To find which of 9 crystals that contain yttrium has a density of 3.9 g/cm³ within 0.1 g/cm³, I calculated the density for one candidate at a time with PET-MAD-S 1.6+D3(BJ) in UPET 0.3.1. Here are the candidates with their mean atomic mass, which is known beforehand.

```
candidate          mean atomic mass (u)
YAlN2 (P3m1)                         36
YScAlN3 (P2/c)                       34
YSc2InN4 (Cccm)                      44
LuY2Ni3Sb3 (P3m1)                    99
YInN2 (P-3m1)                        58
NaYF4 (R-3m)                         31
Y6AlInN8 (C2/m)                      49
Li2YBiS4 (C2/m)                      55
YSc2GaN4 (R3m)                       38
```

Among crystals that contain yttrium, a higher mean atomic mass has mostly gone together with a higher density in earlier results, and we can use that to pick candidates. Starting with YSc2GaN4, the result is 5.5 g/cm³. Too high. A lower mean atomic mass should help, so NaYF4 is next, with a mean atomic mass of 31 u, and it gives 3.8 g/cm³. NaYF4 gives 3.8 g/cm³, which meets the target of 3.9 g/cm³, in two runs.